**Which pressure gives NbAl4Mo (F222) the wanted volume per atom**

To find the pressure at which the volume per atom of NbAl4Mo (F222) is 15.30 Å³, within 0.10 Å³, I ran a series of calculations with PBE in VASP 6.6.1. Runs are possible only at 0, 5, 10 and 15 GPa, so that is the set of settings to choose from.

To begin with I tried 0 GPa, which gave 16.14 Å³. The value so far was too high, and since pressure lowers the volume per atom, the next setting had to lie on the side that corrects this. I chose 5 GPa, which gave 15.57 Å³.

Going on in the same direction, to 10 GPa, seemed the natural next step, since the last one had not gone far enough. The result there was 15.09 Å³. The search ended without a match. The target of 15.30 Å³ lies between the results for the neighbouring settings 5 GPa and 10 GPa, but neither comes within the tolerance. 10 GPa is the closer one, giving 15.09 Å³. Interpolating linearly between the two, the target would be reached at about 7.8 GPa.

To keep things in one place, I have collected all of those runs below, in the order they were made.

```
pressure (GPa)  volume per atom (Å³)
0                              16.14
5                              15.57
10                             15.09
```